Among 15 crystals that contain aluminium, a crystal with an energy of the first bright exciton of 6.285 eV within 0.100 eV is sought. The energy of the first bright exciton is calculated for one candidate at a time, with HSE06+BSE in VASP. The geometries used here were obtained from an earlier relaxation with r2SCAN. Values of mean atomic mass, already known, are tabulated for the candidates below.

| candidate | structure | mean atomic mass (u) |
|---|---|---|
| ScAlO3 | R3c | 23.99 |
| LiAlO2 | R-3m | 16.48 |
| RbAlC2O6 | R-3 | 23.25 |
| Al2O3 | C2/m | 20.39 |
| CsAlC2O6 | R-3 | 27.99 |
| KAlC2O6 | R-3 | 18.61 |
| LiAlO2 | I-42d | 16.48 |
| LiAlC2O6 | R-3 | 15.39 |
| NbAlO4 | P2/c | 30.65 |
| AlBN2 | Pmc2_1 | 16.45 |
| Al2O3 | Cmc2_1 | 20.39 |
| SrAlGaGe2O8 | P3 | 35.20 |
| LiAlO2 | I4_1/amd | 16.48 |
| SrAl2Ge2O8 | P-3 | 31.91 |
| TaNbAl2O8 | P2 | 37.98 |

The choice is guided by earlier results for crystals that contain aluminium, in which a higher mean atomic mass mostly came with a lower energy of the first bright exciton.

The energy of the first bright exciton of SrAlGaGe2O8, taken first, comes out as 4.555 eV. With the result too low, RbAlC2O6 is calculated next, as its mean atomic mass of 23.25 u is lower. The value obtained is 5.893 eV. As the last value lies below the target, Al2O3 (C2/m), with a lower mean atomic mass of 20.39 u, follows. It yields 6.320 eV. This is the crystal that was looked for. The search is concluded after three runs.